A target minimum direct gap among crystals of four elements

Which of 14 crystals of four elements has a minimum direct gap of 2.06 eV, to within 0.10 eV? The minimum direct gap is calculated with MS2 in VASP 6.6.1, one candidate at a time.

Earlier calculations give the formation energy of each candidate, as listed below.

| candidate | structure | formation energy (eV/atom) |
|---|---|---|
| BaSn2PbO6 | P4/mmm | -2.021 |
| CaGeSn2O6 | P4/mmm | -1.748 |
| GaBPN | Pmn2_1 | -0.481 |
| CdHgSeS | Pmm2 | -0.361 |
| CaZr2PbO6 | I-42m | -3.035 |
| Sr2HfTiO6 | C2/m | -3.456 |
| NaLaTi2O6 | I-42m | -3.230 |
| Y2Tl2S3O | Pm | -1.809 |
| AlGaSbAs | R3m | -0.310 |
| Na2TaNbO6 | R-3 | -2.631 |
| Hf2SiSnO8 | P2 | -2.959 |
| ScAl2Ga2N5 | R3m | -1.110 |
| Mg4HfTiSe8 | P222_1 | -1.270 |
| Li2MoGeO6 | R-3 | -2.011 |

Earlier results suggest a rule for crystals of four elements. Those with a higher formation energy mostly show a smaller minimum direct gap, and the next candidate is picked accordingly.

1. For CdHgSeS, the first candidate, the minimum direct gap is 0.20 eV.
2. Since the value is too low, BaSn2PbO6 is chosen for its lower formation energy of -2.021 eV/atom. Its result is 2.42 eV.
3. A straight line through the last two results puts the target at a formation energy of about -1.752 eV/atom. Of those left, CaGeSn2O6 comes nearest (-1.748 eV/atom) and gives 2.72 eV.
4. This breaks the rule of thumb, as CaGeSn2O6 lies further from the target. Formation energy is not everything, so the search carries on. Since the value is too high, ScAl2Ga2N5 is chosen for its higher formation energy of -1.110 eV/atom. Its result is 2.67 eV.
5. That is too high, so next comes a crystal with a higher formation energy: GaBPN, at -0.481 eV/atom. It gives 2.01 eV.

Having found the crystal that meets the target, the search stops after five runs.